## Finding the strain along [110] under uniaxial stress that gives Cd3SnTe2Se2 (P4mm) a chosen volume per atom

At which strain along [110] under uniaxial stress does the volume per atom of Cd3SnTe2Se2 (P4mm) reach 26.52 Å³, to within 0.02 Å³? We answer this with rev-vdW-DF2 calculations in VASP 6.6.1. Only the settings -1.6, -0.8, 0, +0.8 and +1.6 % are available for runs.

We start at 0 % and obtain 26.62 Å³. The value so far is too high. Since stretching a crystal usually gives it more volume, the next run uses -0.8 %, which gives 26.51 Å³. The result lies within the tolerance, and the search is done after two runs. Between the runs, exactly 26.52 Å³ is reached at about -0.727 %, by interpolation.